How to pick, from crystals of space group Pm-3n, a crystal with a given formation energy

The task is to pick out, from 12 crystals of space group Pm-3n, one that has a formation energy of -0.63 eV/atom within 0.03 eV/atom. We calculate the formation energy for a single candidate at a time with HSE06, run in the unnamed plane-wave code. We can draw on earlier calculations here, since they give the volume per atom of every candidate. The table that follows summarizes them.

```
candidate	volume per atom (Å³)
Nb3Rh	16.831
RhMo3	14.948
Re3Si	14.013
AlMo3	14.876
Ta3Ir	16.912
IrMo3	15.089
Zr3Sn	22.250
Mo3Ge	14.808
V3Ni	12.272
Ta3Rh	16.881
Ti3Ir	15.465
Mo3Sn	16.254
```

To choose among the candidates, we rely on earlier results for crystals of space group Pm-3n. In those, a larger volume per atom has mostly been accompanied by a lower formation energy.

1. Our first choice is Nb3Rh. Its formation energy turns out to be -0.39 eV/atom.
2. To bring the value down toward the target, we pick a crystal with a larger volume per atom, namely Ta3Rh with 16.881 Å³. It yields -0.44 eV/atom.
3. The result is too high. Following our rule, we turn to Ta3Ir, which has a larger volume per atom of 16.912 Å³, and obtain -0.61 eV/atom.

With this result we have found the crystal we were after, and no further calculations are needed. In total, the search for -0.63 eV/atom took three runs.